At which strain along [1-100] under uniaxial stress does the maximum zone-centre phonon frequency without LO shift of SnS2 (R-3m) reach 354.7 cm⁻¹, within 0.6 cm⁻¹? This is determined by calculations with r2SCAN+D3(BJ) in the unnamed code. Only the settings 0, +1.5, +3 and +4.5 % are available for calculation.

The search begins at 0 %, which gives 362.4 cm⁻¹.
The first run was made at an end of the available range and gave a value that was too high, so only settings on one side remain. +3 % was run next and gave 354.4 cm⁻¹.
This is within the tolerance, and the search ends.